## Searching crystals that contain hafnium for the desired elastic constant C11

This section follows a search through 11 crystals that contain hafnium for an elastic constant C11 of 126.89 GPa, with a tolerance of 10.00 GPa, where each candidate was calculated in turn with PET-OMat-S in UPET.

The table below lists the formation energy of each candidate, as known from earlier calculations.

| candidate | structure | formation energy (eV/atom) |
|---|---|---|
| HfTi2V2N5 | R-3m | -1.4608 |
| Hf2Ti2C3N | R-3m | -1.1671 |
| HfTiGe | R3m | -0.1437 |
| HfNb4C3 | P6_3/mmc | -0.4546 |
| Hf2VN3 | I4/mmm | -1.5505 |
| Hf4Cr2CN | P-3m1 | -0.4634 |
| Zr2HfIn | Heusler | -0.0452 |
| KHfAsCl2 | P-6m2 | -1.4350 |
| HfPdBi | I4mm | -0.3176 |
| HfMoN2 | P3m1 | -0.8945 |
| Sc2HfN3 | P-3m1 | -1.9849 |

Earlier results for crystals that contain hafnium show that those with a higher formation energy mostly have a lower elastic constant C11, and this guided the choice of candidates.

For HfMoN2, the first candidate, the calculated elastic constant C11 is 404.55 GPa.

Since the result lies above the target, the next candidate has a higher formation energy. It is Zr2HfIn, at -0.0452 eV/atom, and it gives 90.56 GPa.

The two most recent results, joined by a straight line, point to a formation energy near -0.1435 eV/atom, and HfTiGe, with -0.1437 eV/atom the closest of those left, gives 107.55 GPa.

Being too low, the result leads to HfPdBi, a candidate with a lower formation energy of -0.3176 eV/atom. Its calculation gives 123.16 GPa.

This crystal meets the target within the tolerance and ends the search.